**Biaxial strain in the (001) plane as a route to a target static permittivity in TaFeSb (half-Heusler)**

This search looks for the biaxial strain in the (001) plane at which the static permittivity of TaFeSb (half-Heusler) equals 35.3, to within 0.1. All runs are done with PBEsol in VASP 6.6.1. A run can be set up at -1, -0.5, 0, +0.5 and +1 %, but not at any other setting.

Starting at 0 %, the calculation gives 35.6.

That is too high. One run does not show which way to go, so a second run is made at +1 %. It gives 36.4.

By a linear estimate from the last two runs, the target lies at about −0.38 %. The next run uses the nearest setting, −0.5 %, and gives 35.2.

That lies within the tolerance around the target of 35.3. The search stops here.

Below is a summary of all the runs, kept in the order in which they were done.

```
strain (%)	static relative permittivity
0	35.6
1	36.4
-0.5	35.2
```